Matching a wanted formation energy among crystals of space group P-3m1

The task: find, among 12 crystals of space group P-3m1, a crystal whose formation energy comes within 0.1000 eV/atom of -2.5535 eV/atom. GPAW computes one candidate after the other with PBE. Each candidate's mean nearest-neighbour distance comes from earlier calculations and appears in the table below.

```
candidate,mean nearest-neighbour distance (Å)
ScIn2N3,2.3036
CaLa2Ti,3.3220
HfTi2O6,2.0688
GaCu6Sn,2.6094
Au3Bi2PS6,2.7120
Mg2Cu4SiSn,2.4699
NiRu2Si6,2.4057
ZrTa2C3,2.2577
Zr2GeO6,2.1201
HfTaC2,2.3064
LiIn2Cu3,2.5482
Ge3SeS2,2.7394
```

Among crystals of space group P-3m1, a larger mean nearest-neighbour distance mostly goes with a higher formation energy, according to earlier results. The search uses this to pick its next candidate. HfTaC2 goes first, with a formation energy of -0.3981 eV/atom. To bring the value down, we try Zr2GeO6, with a mean nearest-neighbour distance of 2.1201 Å, which is smaller. It returns -2.5437 eV/atom. This crystal fits the target, and the search finishes after two runs.